Which of 15 crystals of four elements has a mean nearest-neighbour distance of 2.64 Å within 0.03 Å? Candidates are calculated one at a time with PET-OMAD-S in UPET.

The candidates and their known mean atomic mass values are as follows.

\begin{tabular}{lrr}
\hline
candidate & structure & mean atomic mass (u) \\
\hline
CdPb2SeS2 & I4/mmm & 112 \\
Y2AlGaN4 & Pmm2 & 41 \\
GeSnPb3C3 & Cm & 106 \\
Hf5W3Si6Ge2 & Pmm2 & 110 \\
ZrHfWC3 & P3m1 & 82 \\
MgZnSi2O6 & R3 & 24 \\
Ta4WMoC6 & P3m1 & 90 \\
NbW3CN3 & Cm & 87 \\
GaIn3Bi2As2 & R3m & 123 \\
Ga2In4Sb3As3 & P-4m2 & 99 \\
Pb5Te2Se2S & R3m & 148 \\
Y4AlGaN6 & P-3m1 & 45 \\
AlIn5As2N4 & Cm & 67 \\
Li2NbSbSe6 & R-3 & 70 \\
Mg2Zn3Te3Se2 & R3m & 79 \\
\hline
\end{tabular}

The choice of candidate follows a trend seen in earlier results for crystals of four elements. There, a higher mean atomic mass mostly comes with a larger mean nearest-neighbour distance.

Candidate 1: NbW3CN3. Result: 1.98 Å.

To raise the value, a crystal with a higher mean atomic mass is taken: GaIn3Bi2As2, at 123 u. Its result is 2.68 Å.

A straight line through the last two results places the target at a mean atomic mass of about 121 u. Of the remaining candidates, CdPb2SeS2 is nearest, at 112 u, and gives 2.80 Å.

Contrary to expectation, the result for CdPb2SeS2 moved away from the target. This shows that the mean atomic mass does not account for everything. The search continues from here. To bring the value down, a crystal with a lower mean atomic mass is taken: Ta4WMoC6, at 90 u. Its result is 2.20 Å.

By a linear estimate from the last two results, the target lies at a mean atomic mass near 106 u. GeSnPb3C3, at 106 u, is the closest remaining candidate and gives 2.29 Å.

The result is below the target, so the next candidate has a higher mean atomic mass: Hf5W3Si6Ge2, at 110 u. It gives 2.62 Å.

This crystal satisfies the requirement, so no further candidates are checked. Total: six runs.